A screen of crystals of space group R3m for a desired longitudinal speed of sound

Calculations with PET-OMat-S in UPET are used to search 8 crystals of space group R3m for one whose longitudinal speed of sound comes to 5.810 km/s, allowing a deviation of 0.100 km/s, with one candidate calculated at a time.

The mean atomic mass of each candidate is already known and is listed in the table below.

| candidate | mean atomic mass (u) |
|---|---|
| Ca4Si5Ge3 | 43.2 |
| In4AuSb5 | 126.5 |
| TiNbWC2 | 69.7 |
| Al2In3As3P2 | 68.5 |
| TaNbCo9W | 82.3 |
| Hf2Nb2N3 | 83.5 |
| ZnBe3SeS3 | 33.4 |
| Zn2AuPdGe2 | 96.6 |

Previous results for crystals of space group R3m suggest an opposing trend: where the mean atomic mass is higher, the longitudinal speed of sound is mostly lower, and the search draws on this.

1. The first crystal calculated is TiNbWC2, which gives 6.529 km/s.
2. The result lies above the target, so the next candidate should have a higher mean atomic mass. This is TaNbCo9W, whose mean atomic mass is 82.3 u, and it yields 5.788 km/s.

With this result, the crystal in question is identified as the one that was sought, after two runs in total.